The lattice parameter a of PbTiO3 (cubic perovskite) is calculated at several values of pressure with PBEsol in the unnamed code, until it reaches 3.83 Å to within 0.01 Å. Calculations are available only at 0, 4, 8 and 16 GPa.

A first run at 0 GPa yields 3.92 Å.

At this stage the result is too high. It is known that pressure usually shortens the lattice parameters, so the search moved to 4 GPa, which gave 3.89 Å.

This moved towards the target but fell short. A run further on, at 16 GPa, gives 3.83 Å.

This meets the target within the tolerance, so the search is complete after three runs.